## Share of Sn replaced by Ge needed for a chosen lattice parameter c in SiSn (wurtzite)

The aim here is to find the share of Sn replaced by Ge at which SiSn (wurtzite) has a lattice parameter c of 6.4879 Å, give or take 0.0300 Å. Each run uses SevenNet-l3i5 in SevenNet. The available settings are limited to 0, 16.7, 50, 83.3 and 100 %.

The first run, at 0 %, gives 7.0520 Å.

Run one used an extreme setting, and its value was too high. That leaves settings on one side only, and 50 % comes next, giving 6.7650 Å.

Using a straight line through the two latest runs, the estimate is about 98 %. The nearest setting available is 100 %. Result: 6.4851 Å.

That is within tolerance of the target, so the search stops here after three runs.

For reference, the runs described so far are collected below in the order in which they were made.

```
share replaced (%),c (Å)
0,7.0520
50,6.7650
100,6.4851
```